### Finding the biaxial strain in the (0001) plane that gives Mg2Zn3CdO6 (P3m1) a chosen density

The question is which biaxial strain in the (0001) plane brings the density of Mg2Zn3CdO6 (P3m1) to 4.69 g/cm³, within 0.01 g/cm³. Calculations with PBE in VASP answer it. The set of possible settings is limited to 0, +1, +2 and +3 %.

At +2 %, the first result is 4.72 g/cm³.

The value so far is too high. It is known that stretching a crystal usually lowers its density. This points to +3 %. The run there gave 4.69 g/cm³. This meets the target of 4.69 g/cm³ within the tolerance. The search stops after two runs.